**The degree of spin polarisation near the Fermi level of crystals of space group P-6m2 that contain iron: picking a crystal that meets a target**

We are looking for a degree of spin polarisation near the Fermi level of 42.1 %, within 3.0 %, among 15 crystals of space group P-6m2 that contain iron. The degree of spin polarisation near the Fermi level is calculated for one crystal at a time, with r2SCAN in VASP. The structures used here were relaxed beforehand with PBEsol.

For every candidate the mean atomic mass is already known. Here it is:

```
candidate   mean atomic mass (u)
GaIn2FeTe6                112.08
FeNiPt2                   126.17
GaIn2FeS6                  54.76
Fe2TeSe                    79.57
YGaFe3Bi                   89.19
Mn3Fe3Sn2                  71.22
Mn3Cd2Fe3                  69.65
LaFeNi4                    71.59
FeSbTe2S2                  82.82
FeCo2Ni                    58.10
ZnFeO2                     38.31
FeCo2                      57.90
Fe2SbTe                    90.26
Fe3Pd                      68.49
Fe2CoPd                    69.26
```

To choose the next candidate, we use a trend from earlier results for crystals of space group P-6m2 that contain iron: where the mean atomic mass is higher, the degree of spin polarisation near the Fermi level is mostly lower.

As a first try we take ZnFeO2. The calculated degree of spin polarisation near the Fermi level is 96.1 %.

Since the result exceeds the target, the next candidate has a higher mean atomic mass. This is Fe2TeSe (79.57 u), which gives 43.1 %.

This crystal meets the target, and we have found it after two runs.